In this example, the question is at which biaxial strain in the (110) plane the density of HfTi2Si2 (I4/mmm) reaches 6.55 g/cm³, within 0.02 g/cm³. To answer it, we run calculations with PET-OMat-S in UPET. In this tutorial, the only settings we can run are -2.4, -1.2, 0, +1.2 and +2.4 %.

The first calculation, at 0 %, gives 6.65 g/cm³. So far the value is too high. Since stretching a crystal usually lowers its density, the next setting should lie on the side this points to, so we try +1.2 %. It gives 6.55 g/cm³. This result is close enough to the target of 6.55 g/cm³, and the search stops here after two runs.